The task: find, among 10 crystals that contain tin, a crystal whose shear modulus equals 118 GPa to within 3 GPa. MACE-MPA-0 calculations in MACE 0.3.16 handle one candidate at a time. Earlier calculations give the mean nearest-neighbour distance of each candidate, as the following table lists.

\begin{tabular}{lr}
\hline
candidate & mean nearest-neighbour distance (Å) \\
\hline
Si3Sn13 (P3m1) & 2.730 \\
SiGe3Sn6 (R3m) & 2.656 \\
HfSiGeSnO8 (Cmm2) & 1.874 \\
HfSn3Se4S4 (R-3m) & 2.641 \\
ZnCu2SnO4 (P-3m1) & 1.911 \\
ZnSnO3 (Pca2\_1) & 2.041 \\
RuOs3GeSn3 (P1) & 2.549 \\
Y4Pt4GeSn3 (P-43m) & 2.850 \\
Ge2Sn (P3m1) & 2.564 \\
Ba3HfSn2O9 (P4/mmm) & 2.264 \\
\hline
\end{tabular}

Earlier results on crystals that contain tin guide the search. In that group, crystals whose mean nearest-neighbour distance is larger mostly have a lower shear modulus.

The search begins with HfSn3Se4S4 and obtains 19 GPa. The value lies below the target, so the next candidate has a smaller mean nearest-neighbour distance: ZnCu2SnO4 at 1.911 Å, giving 30 GPa. We need a smaller mean nearest-neighbour distance and take HfSiGeSnO8, with 1.874 Å. It returns 116 GPa. That matches the target 118 GPa within the tolerance, and the search stops at this crystal after three runs.